Among 10 crystals that contain palladium, we want one whose entropy at 298 K is 41.09 J/(K·mol of atoms), within 0.70 J/(K·mol of atoms). The entropy at 298 K comes from LDA calculations in VASP 6.6.1, one crystal at a time.

Here is the mean nearest-neighbour distance for each candidate, taken from earlier calculations.

| candidate | structure | mean nearest-neighbour distance (Å) |
|---|---|---|
| AuPd | P4/mmm | 2.786 |
| MgPd | CsCl type | 2.691 |
| Li2AlPd | F-43m | 2.588 |
| LiPd2Ge | Heusler | 2.575 |
| Li2PdSb | F-43m | 2.701 |
| Pd3Pb | Cu3Au type | 2.832 |
| BePd | CsCl type | 2.405 |
| CaPd | CsCl type | 2.961 |
| Be5Pd | F-43m | 2.203 |
| LiPd2Sn | Heusler | 2.684 |

Which candidate comes next? For crystals that contain palladium, earlier results help. A larger mean nearest-neighbour distance there mostly means a higher entropy at 298 K.

The search begins with Pd3Pb, which gives 40.24 J/(K·mol of atoms).

Too low. We move to a larger mean nearest-neighbour distance and choose CaPd, whose mean nearest-neighbour distance is 2.961 Å. The result is 41.16 J/(K·mol of atoms).

This is the crystal we were looking for.